Finding the biaxial strain in the (001) plane that gives SiGe3 (P-4m2) a chosen minimum direct gap

In this part I wanted to find out at which biaxial strain in the (001) plane the minimum direct gap of SiGe3 (P-4m2) reaches 0.94 eV, within 0.02 eV. To answer this I ran calculations with r2SCAN in VASP. The settings available to me were -3, -1.5, 0, +1.5 and +3 %, and no others.

I began with a run at 0 %, which gave 0.88 eV. Since the result was too low and a single run did not show the direction, I ran a second calculation at −3 %, which gave 0.98 eV. From a linear estimate based on the last two runs, the target should be at about −1.8 %. I ran the closest available setting, −1.5 %, and got 0.94 eV. The result is within the tolerance, which ended the search after three runs.